We searched for the pressure at which the volume per atom of AlB7N8 (P-6m2) equals 9.1 Å³ to within 0.1 Å³. All runs used PBE+D3(BJ) as implemented in VASP 6.6.1. No setting other than 0, 1.5, 3 and 6 GPa is accessible to the calculations.

The first run, at 0 GPa, gave 9.9 Å³. So far the result is too high. It is known that pressure lowers the volume per atom. The search therefore moves to 1.5 GPa. There the value is 9.5 Å³. The last two runs define a straight line that meets the target at roughly 3.0 GPa. The nearest setting we could use was 3 GPa, and it gave 9.2 Å³. This lies within the tolerance of the target value. No further runs are needed.